Looking through crystals that contain zinc for a target effective hole mass

We look for a crystal among 11 crystals that contain zinc whose effective hole mass is 1.1 mₑ, within 0.1 mₑ. The effective hole mass is calculated with r2SCAN, using VASP 6.6.1, for one candidate after the other. The crystal structures were relaxed beforehand with PBEsol, a different method from the one used for these calculations. From earlier calculations, the candidates have the following values of band gap.

```
candidate          band gap (eV)
Zn3Be2Se2S3 (R3m)           2.68
ZnS (wurtzite)              2.89
ZnSe (R3m)                  1.95
MgZn5O6 (R3)                1.65
Zn2HgTe3 (I-4m2)            0.93
ZnSiO3 (R-3c)               3.14
Zn2SiGeN4 (Pc)              3.20
MgZnCd2Te4 (Cm)             1.63
Mg2ZnCdS4 (Cm)              2.74
MgZn4O5 (P3m1)              1.41
Zn3Pb2SeS4 (R3m)            0.58
```

For crystals that contain zinc, a larger band gap has mostly gone together with a larger effective hole mass in earlier results, and this helps us decide which candidate to try. A first calculation for MgZn5O6 gives 0.7 mₑ. Too low. The next choice is Zn3Be2Se2S3, with a larger band gap of 2.68 eV, and it yields 0.5 mₑ. The result for Zn3Be2Se2S3 moved away from the target, against the rule of thumb. So the band gap is not all that counts. The search goes on. Since the result is below the target, we look for a larger band gap. Zn2SiGeN4, at 3.20 eV, gives 1.1 mₑ. With a result this close to 1.1 mₑ, this crystal is the answer, found after three runs.